The question is at which pressure the volume per atom of MnO2 (P4_2nm) reaches 8.796 Å³, within 0.020 Å³. I answered it with r2SCAN calculations in the unnamed plane-wave code. You can't pick an arbitrary value here. Runs are possible only at 0, 4, 8 and 12 GPa.

The first run, at 0 GPa, gives 9.175 Å³. The value so far is too high. Since pressure lowers the volume per atom, the next setting to try is 4 GPa, and that gives 9.037 Å³. Fitting a straight line to the last two runs suggests 11.0 GPa. The closest setting on offer is 12 GPa, and the result is 8.793 Å³. The run at 12 GPa gives 8.793 Å³, which meets the target of 8.796 Å³. In all, that was three runs.